Selecting from films that contain aluminium by ionisation energy

The question is this. Which of 8 films that contain aluminium has an ionisation energy of 5.29 eV, within 0.04 eV? The ionisation energy is calculated for one candidate at a time, with vdW-DF-C09 in SIESTA 5.4.2. The crystal structures had been relaxed beforehand with PBE.

Earlier calculations give the band gap for every candidate. The following table lists them.

| candidate | crystal structure | film | band gap (eV) |
|---|---|---|---|
| Al3AsP2(100) | I-4m2 | 3.9 Å | 2.1 |
| AlGa2As3(010) | Imm2 | 12.2 Å | 1.0 |
| Sc3Al2N5(100) | C2/m | 13.9 Å | 0.9 |
| AlInSbAs(11-20) | P3m1 | 19.7 Å | 0.4 |
| AlFeF5(100) | Immm | 3.6 Å | 0.3 |
| Al2AsP(11-20) | P3m1 | 7.9 Å | 1.8 |
| AlWN2(11-20) | P3m1 | 6.0 Å | 0.3 |
| Al2Ga3As5(11-20) | R3m | 8.1 Å | 1.1 |

Earlier results for films that contain aluminium show a pattern. Those with a larger band gap mostly have a higher ionisation energy. This guides the choice of candidates.

First, AlGa2As3(010) is calculated. Its ionisation energy is 5.07 eV. The value is too low. A larger band gap is called for, so Al2Ga3As5(11-20) comes next (1.1 eV). The result is 5.11 eV. Too low. We move to a larger band gap and select Al2AsP(11-20), with 1.8 eV. There the value is 5.60 eV. The search ends here without a match. The results so far, together with the rule that guided the search, place the wanted crystal at a band gap between 1.1 eV and 1.8 eV. None of the untried candidates lies in that range. The closest result was that of Al2Ga3As5(11-20), at 5.11 eV.